Among 14 crystals of four elements, we look for an effective electron mass of 0.30 mₑ within 0.02 mₑ. Candidates are run one after another, with r2SCAN+D3(BJ) in GPAW 26.7.0.

Here is the minimum direct gap of each candidate, taken from earlier calculations.

```
candidate     structure  minimum direct gap (eV)
Zr2HfSnS8            Cm                    1.279
Ga2In6Te3Se5         Pm                    0.588
HfSn2SeS5            Cm                    1.434
GaInSeS          P6_3mc                    1.343
ZnCdH4O4           P2/m                    2.637
GeSn2Se5S            Cm                    0.785
BiSbTe2Se            Pm                    0.406
Al3GaAs2P2         P3m1                    1.900
In4TeSeS2            Cm                    0.990
Sb4Te4SeS            Cm                    0.565
ZrHfSnSe6          P3m1                    1.336
Mg2In2Te2Se3      P-3m1                    1.867
Zr2Sn2SeS7         P3m1                    1.385
ScH4NF4          I4/mcm                    6.875
```

Earlier results for crystals of four elements show that a larger minimum direct gap mostly goes with a larger effective electron mass. This guides the choice. We start with Sb4Te4SeS, which gives 0.14 mₑ. Since the result is too low, the next candidate has a larger minimum direct gap: Mg2In2Te2Se3, at 1.867 eV, giving 0.29 mₑ. That matches 0.30 mₑ. The search ends after two runs.